Finding the right thickness of a film with (0001) faces for a chosen mean nearest-neighbour distance in K3Sb (P6_3/mmc)

At which thickness of a film with (0001) faces does the mean nearest-neighbour distance of K3Sb (P6_3/mmc) reach 3.5162 Å, give or take 0.0006 Å? Calculations with PBEsol in VASP can answer that. Runs are possible at 5.3, 10.7, 16 and 21.4 Å, and at no other settings.

To begin with, a run at 16 Å gives 3.5193 Å. The value is above the target, and it is not yet clear which way the setting should change. At 5.3 Å the result is 3.5295 Å. That step went the wrong way, so the next run is on the other side, at 21.4 Å. It gives 3.5166 Å. This meets the target of 3.5162 Å within the tolerance, so no further runs are needed. In all, the search took three runs.